# The transverse speed of sound of crystals that contain germanium: selection of a crystal with the wanted value

Among 10 crystals that contain germanium, one with a transverse speed of sound of 2.59 km/s within 0.04 km/s is searched for. Each candidate is calculated in turn with PBEsol using the unnamed code.

Each candidate is listed below together with its known mean atomic mass.

```
candidate           mean atomic mass (u)
Ta2SiGe (Cmmm)                    115.65
TaNiGe (P6_3mc)                   104.09
TaRuGe (P-6m2)                    118.22
BeCu2GeTe3Se (P1)                  83.81
IrGe (Pnma)                       132.43
VRuGe (P-6m2)                      74.88
ScGeBiTe4 (Cmme)                  119.57
RuSiGe (P4/nmm)                    67.26
Ba2SiGeN4 (I-4)                    53.93
Ag2HgGeSe4 (I-42m)                100.61
```

For crystals that contain germanium, earlier calculations indicate that the transverse speed of sound is mostly lower where the mean atomic mass is higher. Candidates are selected with this in mind.

For IrGe, the first candidate, the transverse speed of sound comes out as 2.11 km/s.

Since the value is too low, Ta2SiGe is calculated next for its lower mean atomic mass of 115.65 u. The result is 2.61 km/s.

This matches 2.59 km/s within the tolerance, so the search is concluded with this crystal.